Films that contain mercury: screening for a target electron affinity

Target for this search: an electron affinity of 4.51 eV, within 0.05 eV, among 10 films that contain mercury. The candidates are calculated one by one with PBEsol in GPAW. The table below lists the band gap of the candidates, taken from previous calculations.

<table>
<tr><th>candidate</th><th>crystal structure</th><th>film</th><th>band gap (eV)</th></tr>
<tr><td>HgCdSe2(11-20)</td><td>P3m1</td><td>6.5 Å</td><td>1.4</td></tr>
<tr><td>MgHg2Te2S(100)</td><td>Imm2</td><td>8.9 Å</td><td>0.7</td></tr>
<tr><td>HgS(110)</td><td>–</td><td>10 Å, S at the surface</td><td>0.5</td></tr>
<tr><td>HgTe(11-20)</td><td>wurtzite</td><td>9.2 Å</td><td>0.9</td></tr>
<tr><td>Cd2HgTe2Se(11-20)</td><td>P3m1</td><td>6.8 Å</td><td>1.2</td></tr>
<tr><td>Zn5HgTe6(010)</td><td>Cm</td><td>13.0 Å</td><td>1.3</td></tr>
<tr><td>Hg2Pb3Te5(11-20)</td><td>–</td><td>11 Å, Hg at the surface</td><td>0.2</td></tr>
<tr><td>HgCdTe2(11-20)</td><td>P3m1</td><td>4.6 Å</td><td>1.9</td></tr>
<tr><td>Zn2HgSe3(100)</td><td>Imm2</td><td>8.2 Å</td><td>1.3</td></tr>
<tr><td>K2HgO2(100)</td><td>I4/mmm</td><td>3.9 Å</td><td>1.9</td></tr>
</table>

Earlier results for films that contain mercury show that those with a larger band gap mostly have a smaller electron affinity. This trend guides the choice of candidates here.

1. The search began with K2HgO2(100). Its electron affinity came out as 0.89 eV.
2. As the value is too low, the search moved to a smaller band gap, choosing HgS(110) (0.5 eV). The calculation gave 4.99 eV.
3. Drawing a straight line through the previous two results pointed to a band gap of about 0.7 eV. Among those left, MgHg2Te2S(100) (0.7 eV) was closest. Its result was 4.65 eV.
4. The straight line through the two latest results met the target at a band gap of about 0.8 eV, and HgTe(11-20), at 0.9 eV, was the nearest candidate left. It gave 4.17 eV.

After four runs, no crystal meeting the condition has been found. The results and the search rule together place the band gap of the wanted crystal between 0.7 eV and 0.9 eV, a range that no remaining candidate occupies. Nearest to the target of 4.51 eV was MgHg2Te2S(100), with 4.65 eV.